### Crystals that contain germanium: screening by formation energy

Search among 11 crystals that contain germanium for one with a formation energy of -1.925 eV/atom, with a tolerance of 0.070 eV/atom. The formation energy of each candidate is calculated in turn, with PBE+U in VASP. The mean atomic mass of each candidate is already known and is listed below.

| candidate | mean atomic mass (u) |
|---|---|
| K2Co2Ge2O7 (Ama2) | 35 |
| Rb2Ni3Ge5O14 (P-1) | 39 |
| TiFe4GeO8 (I-4m2) | 34 |
| Y3Cr5GeO14 (P3) | 36 |
| MnNi3GeO7 (P6_3) | 35 |
| SrCrGeO5 (C2/c) | 37 |
| Mn2GeO4 (P2_12_12_1) | 35 |
| Gd2Pd9Ge3 (C2/c) | 106 |
| CaFe2GeO6 (C2) | 32 |
| Eu2Pd2Ge (Fdd2) | 118 |
| SmEuPt2Ge2 (Pmmn) | 140 |

Among crystals that contain germanium, a higher mean atomic mass has mostly gone with a higher formation energy in earlier results, so the choice is made with that in mind. The search starts with TiFe4GeO8, whose formation energy comes out at -2.111 eV/atom. Since this falls short, a candidate with a higher mean atomic mass is chosen: Rb2Ni3Ge5O14 (39 u), which returns -1.923 eV/atom. This is the crystal we were looking for, so the search stops here.